## Finding the biaxial strain in the (0001) plane that gives Hg2AsI (R3m) a chosen volume per atom

We want to find the biaxial strain in the (0001) plane at which Hg2AsI (R3m) has a volume per atom of 34.7 Å³, give or take 0.1 Å³. To get there we run PET-MAD-S 1.6 calculations in UPET 0.3.1. The list of possible settings is short: -1.6, -0.8, 0, +0.8 and +1.6 %. Nothing outside that list can be run.

A first run at 0 % gives 34.3 Å³.
The result is too low. It helps to recall that stretching a crystal usually gives it more volume. Following that, we try +1.6 %, which gives 35.1 Å³.
If we draw a straight line through the last two points, it hits the target near +0.80 %. So we run at +0.8 %, the closest available setting, and get 34.7 Å³.
Close enough, so no further runs are needed.

For reference, the table collects all of those runs in sequence.

```
strain (%)  volume per atom (Å³)
0                           34.3
1.6                         35.1
0.8                         34.7
```